**The pressure that gives AlB3N4 (Imm2) a chosen change in volume per atom**

The target is a change in volume per atom of -1.8 % for AlB3N4 (Imm2), within 0.2 %. The setting to vary is pressure. Each run uses PBE+D3(BJ) in VASP. The settings at which a calculation may be performed are restricted to 0.5, 1, 1.5 and 2 GPa.

Start at 2 GPa. The result is -5.5 %.

The first value was too low. It came from a setting at the end of the range. Every other setting lies on the same side. We try 1.5 GPa and get -4.4 %.

A linear estimate from the last two runs points to about 0.32 GPa. The run at 0.5 GPa is the nearest possible. Its value is -1.7 %.

This result is within the tolerance. In total the search used three runs.